The aim is to find the share of Nb replaced by Ta at which NbSiC2 (P-4m2) has a lattice parameter c of 4.7655 Å, to within 0.0020 Å. The runs use PBEsol in VASP 6.6.1. We can only run the calculations at 0, 25, 50, 75 and 100 %.

The first run, at 75 %, gives 4.7751 Å. That is too high. One run does not show which way to go, so a second run follows at 25 %. It gives 4.7897 Å. This moved away from the target. We switch to the other side and run at 100 %, which gives 4.7665 Å. That result is close enough to the target of 4.7655 Å, and we stop after three runs.

All runs so far are collected in the following table, in chronological order.

```
share replaced (%)   c (Å)
75                  4.7751
25                  4.7897
100                 4.7665
```